The band gap of ScAl2BiO6 (I-42m) should come to 2.755 eV, within 0.007 eV. I search over the pressure, with PBEsol in GPAW. The available settings are 0, 4, 8 and 16 GPa, and nothing in between.

The first run, at 0 GPa, gives 2.603 eV.

Since the first run sat at an extreme setting and gave too low a value, only one direction is left to search. The next run used 4 GPa. It gave 2.650 eV.

A straight line through the last two runs reaches the target at about 12.9 GPa. The nearest setting available is 16 GPa, which gives 2.753 eV.

That meets the target of 2.755 eV, and I end the search.